The problem is to find which of 12 films that contain tin has an ionisation energy of 6.949 eV, within 0.100 eV. The ionisation energy is calculated with PBEsol in VASP 6.6.1, for one candidate at a time.

Earlier calculations provide the mean nearest-neighbour distance for every candidate. These values are collected below.

<table>
<tr><th>candidate</th><th>crystal structure</th><th>film</th><th>mean nearest-neighbour distance (Å)</th></tr>
<tr><td>SnPbSe2(11-20)</td><td>R-3m</td><td>8.5 Å</td><td>2.7860</td></tr>
<tr><td>CdSnP2(110)</td><td>I-42d</td><td>6.3 Å</td><td>2.4904</td></tr>
<tr><td>Mg2SnO4(010)</td><td>Pbam</td><td>14.7 Å</td><td>1.9939</td></tr>
<tr><td>Mg3ZnSnO5(100)</td><td>–</td><td>9 Å, Sn at the surface</td><td>2.0198</td></tr>
<tr><td>RbSn3(0001)</td><td>P6_3/mmc</td><td>5.4 Å</td><td>3.2371</td></tr>
<tr><td>Sn4PbSe5(110)</td><td>I4/mmm</td><td>9.0 Å</td><td>2.9093</td></tr>
<tr><td>MgSnN2(11-20)</td><td>P3m1</td><td>5.1 Å</td><td>2.0065</td></tr>
<tr><td>Mg2Sn(111)</td><td>antifluorite</td><td>15.6 Å</td><td>2.8775</td></tr>
<tr><td>Na2CdSnSe4(010)</td><td>C2/m</td><td>9.9 Å</td><td>2.6800</td></tr>
<tr><td>HfSnO4(001)</td><td>P2_1/c</td><td>5.3 Å</td><td>1.9704</td></tr>
<tr><td>Cs2SnCl6(111)</td><td>Fm-3m</td><td>11.9 Å</td><td>2.7057</td></tr>
<tr><td>SrSnS2(110)</td><td>–</td><td>8 Å, Sn at the surface</td><td>2.7661</td></tr>
</table>

Since earlier results for films that contain tin show that a larger mean nearest-neighbour distance mostly accompanies a lower ionisation energy, we let the mean nearest-neighbour distance guide the choice.

1. The first candidate is RbSn3(0001). Its ionisation energy comes out as 3.478 eV.
2. Since the value is too low, the next candidate should have a smaller mean nearest-neighbour distance. We choose Mg2SnO4(010) (1.9939 Å), which gives 6.734 eV.
3. As the result is too low, we proceed to HfSnO4(001), whose mean nearest-neighbour distance of 1.9704 Å is smaller. The calculation gives 6.904 eV.

The result matches the target of 6.949 eV within the tolerance, so this is the crystal we were looking for.